At which strain along [11-20] under uniaxial stress does La2O3 (P-3m1) have a uniaxial stress of −0.6 GPa, within 0.1 GPa? To be answered by PET-MAD-S 1.6 calculations in UPET. Runs are available only at -1, -0.5, +0.5 and +1 %.

At −0.5 %: −0.3 GPa. The result is too high, and more stretching needs more tensile stress. That points to −1 %, which was run next and gives −0.6 GPa. This is within the tolerance around the target of −0.6 GPa, so the search ends here after two runs.